### Target lattice parameter a of Ni4SiGe (P-6m2): scan over pressure

We searched for the pressure that brought the lattice parameter a of Ni4SiGe (P-6m2) to 3.9747 Å, within 0.0030 Å, using PBE calculations in CP2K. Runs were limited to 0, 2.5, 5 and 7.5 GPa, and the answer was sought among these settings only.

Starting at 0 GPa, the calculation returned 3.9814 Å. So far the value had been too high. It is established that pressure usually shortens the lattice parameters, so 5 GPa was chosen for the next run, and it gave 3.9521 Å. The target lay between the results at 0 GPa and 5 GPa, so the next run was made at 2.5 GPa, between the two. It gave 3.9664 Å. The target of 3.9747 Å lay between the results for 0 GPa and 2.5 GPa, but neither came within the tolerance. The closest was 0 GPa, with 3.9814 Å. A straight line between the two results reached the target at about 1.1 GPa.

All runs made so far are collected in the following table in the order they were carried out.

| pressure (GPa) | a (Å) |
|---|---|
| 0 | 3.9814 |
| 5 | 3.9521 |
| 2.5 | 3.9664 |